Target: a linear thermal expansion coefficient at 300 K of 44.77 ×10⁻⁶/K, within 0.60 ×10⁻⁶/K, among 8 crystals with the Heusler structure. Candidates were calculated one by one with PET-OMAD-S in UPET. The shear modulus of each candidate is already known from earlier calculations:

```
candidate  shear modulus (GPa)
ScGaCu2                   35.2
Li2MgPb                   14.4
ScAlCu2                   45.2
LiAg2Si                   32.2
Li2MgIn                   21.1
LiAlCu2                   39.6
LiIn2Ru                   43.1
ScInCu2                   46.3
```

Going by earlier results for crystals with the Heusler structure, candidates with a higher shear modulus should mostly have a smaller linear thermal expansion coefficient at 300 K, so the choice is made on that basis.

The first candidate is ScInCu2, with a linear thermal expansion coefficient at 300 K of 16.66 ×10⁻⁶/K.

The value is too low, so the next candidate, Li2MgPb, has a lower shear modulus (14.4 GPa). It yields 45.01 ×10⁻⁶/K.

This is the crystal sought, so the search ends here.